Which of 13 crystals of space group I4/mmm had a volume per atom of 35.27 Å³, to within 3.00 Å³, was determined by calculating one candidate at a time with PBEsol+D3(BJ) in VASP 6.6.1.

The table below gave the known mean atomic mass of each candidate.

| candidate | mean atomic mass (u) |
|---|---|
| SnSe | 98.84 |
| Cs | 132.91 |
| I | 126.90 |
| Sn | 118.71 |
| Al2Cu | 39.17 |
| In | 114.82 |
| TiAl3 | 32.20 |
| TlCu2S2 | 79.12 |
| LaC2 | 54.31 |
| Rb | 85.47 |
| WSi2 | 80.00 |
| Mg3Te | 50.13 |
| Ga | 69.72 |

In earlier results for crystals of space group I4/mmm, those with a higher mean atomic mass had mostly shown a larger volume per atom. The candidates were selected on this basis.

The first candidate was SnSe, with a volume per atom of 25.82 Å³. A result that low called for a higher mean atomic mass. The next candidate, In, with a mean atomic mass of 114.82 u, gave 24.29 Å³. The result for In moved away from the target, against the rule of thumb, so the mean atomic mass was not all that counted. The search went on. Since the value was below the target, the search moved to a higher mean atomic mass with I, at 126.90 u, which gave 33.90 Å³. The result matched the target of 35.27 Å³ within the tolerance, so this crystal was the one sought.